For CdSnBi2 (I-42d), the question is which share of Bi replaced by Sb gives a density of 6.0 g/cm³, with a tolerance of 0.1 g/cm³. The runs use r2SCAN in VASP 6.6.1. Calculations are available only at 0, 25, 50, 75 and 100 %.

The search begins at 50 %, which gives 6.4 g/cm³. The value is too high, and a single run does not tell which direction to take, so a second run follows at 25 %, giving 6.7 g/cm³. On a straight line through the last two runs, the target falls at roughly 83 %. The next run is therefore at 75 %, which gives 6.0 g/cm³. The run at 75 % gives 6.0 g/cm³, which meets the target of 6.0 g/cm³. This ends the search after three runs.

Each of the runs described so far appears in the table below, in the order in which it was carried out.

| share replaced (%) | density (g/cm³) |
|---|---|
| 50 | 6.4 |
| 25 | 6.7 |
| 75 | 6.0 |